# Identifying a crystal among crystals that contain nickel with a required maximum zone-centre phonon frequency without LO shift

The aim is to find, among 12 crystals that contain nickel, a crystal whose maximum zone-centre phonon frequency without LO shift is 285.42 cm⁻¹ to within 4.00 cm⁻¹. Candidates are calculated one after another using EAM in LAMMPS.

The volume per atom of each candidate is known from earlier calculations and is listed below.

| candidate | structure | volume per atom (Å³) |
|---|---|---|
| Fe5Ni4Pt3 | Pm | 11.7 |
| FeNiPd | Imm2 | 12.6 |
| NiAg9 | P-6m2 | 16.7 |
| Ni5Pd2Pt | Cmmm | 12.3 |
| NiPd | P-3m1 | 13.2 |
| CoNiPt2 | P3m1 | 13.0 |
| NiAgW2 | Pmmm | 15.9 |
| Fe2CoNi | Pmm2 | 11.4 |
| FeCo2Ni3 | C2/m | 11.1 |
| Ni2PdPt | R-3m | 12.9 |
| NiAg2 | Immm | 15.4 |
| Fe3Ni5Pt4 | Pmmm | 12.0 |

For crystals that contain nickel, previous results indicate that the maximum zone-centre phonon frequency without LO shift is mostly lower where the volume per atom is larger. The choice of candidates is guided accordingly.

For the first candidate, NiAg9, the maximum zone-centre phonon frequency without LO shift comes out as 214.84 cm⁻¹. Since the value falls short of the target, the next candidate has a smaller volume per atom. This is NiPd (13.2 Å³), which yields 267.10 cm⁻¹. From the last two results, a straight line indicates a volume per atom of roughly 12.0 Å³. Fe3Ni5Pt4, whose volume per atom of 12.0 Å³ is nearest among those left, gives 271.58 cm⁻¹. Being too low, the last result points to a smaller volume per atom. Fe2CoNi, with 11.4 Å³, is calculated next and gives 296.94 cm⁻¹. The straight line through the two most recent results reaches the target near a volume per atom of 11.7 Å³. Fe5Ni4Pt3, with 11.7 Å³, is the closest candidate left. Its result is 279.05 cm⁻¹. The search is concluded without success. On the evidence so far, and following the rule that directed the search, a volume per atom between 11.4 Å³ and 11.7 Å³ would be required. No candidate yet untried lies in that interval. The result nearest to it was 279.05 cm⁻¹, obtained for Fe5Ni4Pt3.